### Target density of Nb2Co7 (C2/m): scan in pressure

At which pressure does Nb2Co7 (C2/m) reach a density of 9.62 g/cm³, within 0.03 g/cm³? This is determined by calculations with PET-OMat-S in UPET. The data set contains runs at 0, 5, 10 and 15 GPa and at no other settings.

Starting value: 9.17 g/cm³ at 0 GPa. Value so far: too low. Physically, pressure raises the density. The search therefore moves to 5 GPa, with the result 9.41 g/cm³. The last two runs, joined by a straight line, give an estimate of 9.4 GPa. At 10 GPa, the nearest setting available, the result is 9.62 g/cm³. This value meets the target within the tolerance, and the search is finished after three runs.